Finding the biaxial strain in the (001) plane that gives Al3SbAs2 (I-4m2) a desired mean nearest-neighbour distance

This section seeks the biaxial strain in the (001) plane at which Al3SbAs2 (I-4m2) attains a mean nearest-neighbour distance of 2.4939 Å, to within 0.0020 Å, using LDA as implemented in CP2K. Calculations are available only at -2, -1, 0, +1 and +2 %, so the answer can be given only in terms of these settings.

The search begins at 0 %, where the calculation yields 2.4861 Å.

The present value is too low. Given that stretching a crystal usually moves its atoms apart, the appropriate step is towards +2 %, and the run at that setting returned 2.5036 Å.

The last two runs, joined by a straight line, suggest that the target lies at about +0.9 %. The next run therefore uses +1 %, the nearest setting available, and gives 2.4949 Å.

This falls within the tolerance around the target of 2.4939 Å, so the search closes after three runs.

All of the calculations mentioned in this section are gathered in the following table, which preserves the order in which they were made.

```
strain (%)  mean nearest-neighbour distance (Å)
0                                        2.4861
2                                        2.5036
1                                        2.4949
```